The task is to find a crystal with a formation energy of -2.9315 eV/atom among 16 crystals of space group Cmmm. A result within 0.1000 eV/atom counts. We run PBEsol in VASP, one candidate at a time. The table below lists the mean atomic mass of each candidate. These values are already known.

```
candidate  mean atomic mass (u)
WSO6                      38.99
GaAlN2                    31.18
SrPd3Pt2                 132.84
ZnPb3Te4                 149.67
Ca4TiRuO8                 31.23
AlSbSe2O2                 56.45
AlGaIn2N4                 47.80
Ti3VO8                    26.88
ScTaO4                    48.32
NbGaO4                    37.77
Fe14CoNi                  56.22
TlAsI4                   131.15
Nb2Al2CN3                 36.73
Ni2PdPt                  104.72
Co2NiRh                   69.87
VCoO4                     28.98
```

We can use a trend seen in crystals of space group Cmmm. Those with a higher mean atomic mass mostly have a higher formation energy.

Our first calculation is for Co2NiRh. It gives 0.0589 eV/atom.

Since the value exceeds the target, the next candidate should have a lower mean atomic mass. This is Ti3VO8, at 26.88 u, which yields -2.9505 eV/atom.

So this is the crystal that matches the target of -2.9315 eV/atom. The search ends.